Biaxial strain in the (0001) plane as a handle on the volume per atom of HfNi6Si3Ge3 (P-6m2)

We look for the biaxial strain in the (0001) plane at which HfNi6Si3Ge3 (P-6m2) has a volume per atom of 12.32 Å³, within 0.02 Å³, using PBEsol in GPAW 26.7.0. We can run the calculations at -2.25, -1.5, -0.75 and 0 %, and at no other settings.

The search begins with a run at -2.25 %, which gives 12.18 Å³. Because stretching a crystal usually gives it more volume, a value that is too low calls for -1.5 % next. This run gives 12.31 Å³. This result is close enough to 12.32 Å³, so we stop here.